At which number of layers does the electron affinity of GaS (P6_3/mmc) reach 3.90 eV, within 0.01 eV? This is answered by calculations with r2SCAN in VASP. The structures were not relaxed with the method used here but were obtained earlier with PBE+D3(BJ). The setting can take only the values 1, 2, 3 and 4 layers, and each run uses one of these.

We begin at 1 layer, which yields 3.69 eV. An extreme setting was used first, and the value it produced is below the target. Because no setting lies further out, the search proceeds inward to 2 layers, which gives 3.84 eV. The value moved toward the target without reaching it, so we continue to 3 layers. The result is 3.90 eV. The target is reached at 3 layers, with 3.90 eV, after three runs in total.